## Determination of the pressure that gives SnS2 (CdI2 type) a specified band gap

The objective is a band gap of 0.945 eV for SnS2 (CdI2 type), to within 0.009 eV, by adjusting the pressure. Each run is a PBE+D3 calculation in CP2K. Only the following settings can be evaluated: 0, 0.5, 1 and 1.5 GPa.

The search begins at 0 GPa, which gives 1.013 eV. With the first run at the limit of the range giving too high a value, the remaining settings all lie on one side of it. Of these, 0.5 GPa is taken next. The result is 0.944 eV. This is within the tolerance of the target, and the search ends.